**Selecting among crystals that contain platinum by electron mean free path at 300 K**

Calculations with r2SCAN in the unnamed code are run on one candidate at a time to find which of 10 crystals that contain platinum has an electron mean free path at 300 K of 17.40 nm, within 0.90 nm. For each candidate, the Fermi velocity is already available from earlier calculations and is collected in the table that follows.

| candidate | mean Fermi velocity (×10⁵ m/s) |
|---|---|
| PtRhMo2 (Pmm2) | 5.613 |
| CuPt3 (Cu3Au type) | 4.191 |
| Pt3Re (I4/mmm) | 5.466 |
| TiAl2Pt (P4/mmm) | 4.197 |
| MgTaPt2 (P4/mmm) | 6.678 |
| Au2Pt (Immm) | 8.450 |
| CuPt (R-3m) | 7.976 |
| NiPtMo2 (Pmm2) | 3.544 |
| PdPt3 (I4/mmm) | 3.227 |
| PtTeSe (P3m1) | 4.513 |

For crystals that contain platinum, earlier results show that the Fermi velocity and the electron mean free path at 300 K mostly rise together, with a higher Fermi velocity usually meaning a longer electron mean free path at 300 K. This pattern guided which candidates were tried.

A first calculation, for CuPt3, returns 10.53 nm. The result is too low. A crystal with a higher Fermi velocity is chosen next, namely Pt3Re, with 5.466 ×10⁵ m/s, and the calculation gives 7.66 nm. Contrary to the rule of thumb, Pt3Re took the value further from the target. The Fermi velocity evidently does not decide the outcome by itself, and the search goes on. Since the value lies below the target, the search moves to a higher Fermi velocity and takes MgTaPt2 (6.678 ×10⁵ m/s), which yields 17.00 nm. That result matches the target of 17.40 nm, so this crystal is the one that was sought.